**Searching crystals that contain oxygen for a target mean nearest-neighbour distance**

The target is a mean nearest-neighbour distance of 1.9366 Å, within 0.0300 Å. There are 11 crystals that contain oxygen to choose from. Candidates are calculated one by one, using CHGNet 0.3.0 in the chgnet package.

Each candidate comes with a known mean atomic mass. The values are listed here.

```json
[
  {"candidate": "LaZnPO", "structure": "P4/nmm", "mean atomic mass (u)": 62.82},
  {"candidate": "Ba2Ti2Co2As4O", "structure": "I4/mmm", "mean atomic mass (u)": 73.09},
  {"candidate": "SiO2", "structure": "P4_12_12", "mean atomic mass (u)": 20.03},
  {"candidate": "V2O5", "structure": "Pmmn", "mean atomic mass (u)": 25.98},
  {"candidate": "MgGeO3", "structure": "R-3", "mean atomic mass (u)": 28.99},
  {"candidate": "Mg3CuO4", "structure": "Pm-3m", "mean atomic mass (u)": 25.06},
  {"candidate": "CsAlO2", "structure": "Fd-3m", "mean atomic mass (u)": 47.97},
  {"candidate": "Li2MoSnO6", "structure": "R3", "mean atomic mass (u)": 32.45},
  {"candidate": "Hf3TiO8", "structure": "P-4m2", "mean atomic mass (u)": 59.28},
  {"candidate": "NbVZnCdO7", "structure": "P1", "mean atomic mass (u)": 39.42},
  {"candidate": "CaRuO3", "structure": "cubic perovskite", "mean atomic mass (u)": 37.83}
]
```

Earlier results cover crystals that contain oxygen. In them, the mean nearest-neighbour distance is mostly larger where the mean atomic mass is higher. This helps decide which candidate to try.

Ba2Ti2Co2As4O is calculated first. The result is 2.5171 Å. Too high. The next candidate needs a lower mean atomic mass. That is CaRuO3, at 37.83 u. Its result is 2.1292 Å. Draw a straight line through the last two results. It reaches the target near a mean atomic mass of 20.32 u. The closest remaining candidate is SiO2, with 20.03 u. Its result is 1.6230 Å. Use a straight line through the two latest results. It suggests a mean atomic mass of about 31.06 u. The nearest candidate left is Li2MoSnO6, at 32.45 u. It gives 1.9919 Å. A straight line through the last two results puts the target at a mean atomic mass of about 30.59 u. Among the crystals left, MgGeO3 comes nearest, at 28.99 u. It gives 1.9213 Å. That is close enough to 1.9366 Å. So this crystal is the answer. It took five runs.